Among 10 crystals that contain barium, I looked for one with a bulk modulus of 41.7 GPa, give or take 2.0 GPa. Each candidate was calculated separately with PET-MAD-S 1.6 in UPET. From earlier calculations we already know the mean nearest-neighbour distance of every candidate:

| candidate | structure | mean nearest-neighbour distance (Å) |
|---|---|---|
| Ba2Ag2BiSb | P-6m2 | 3.1110 |
| BaCaCu2Si2 | Pmm2 | 2.6371 |
| BaCd2TeC | P3m1 | 2.6113 |
| BaGaAgF6 | P312 | 2.0397 |
| BaAgBi | P6_3/mmc | 3.1496 |
| Ba2HF3 | R3m | 2.6774 |
| BaSrMg2 | Cm | 3.4170 |
| BaHF | half-Heusler | 2.6949 |
| BaLi4La | F-43m | 3.3202 |
| Ba2MgWO6 | Fm-3m | 2.1368 |

The earlier results for crystals that contain barium point to a trend: a larger mean nearest-neighbour distance mostly goes along with a lower bulk modulus. That's what guides the choice here.

Starting with BaLi4La, the calculated bulk modulus is 14.1 GPa.

Too low. Moving to a smaller mean nearest-neighbour distance, the next candidate is Ba2Ag2BiSb (3.1110 Å), which gives 38.0 GPa.

The value falls short, so the search moves to a smaller mean nearest-neighbour distance. BaHF, with 2.6949 Å, comes out at 42.3 GPa.

This one meets the target of 41.7 GPa, so the search ends here after three runs.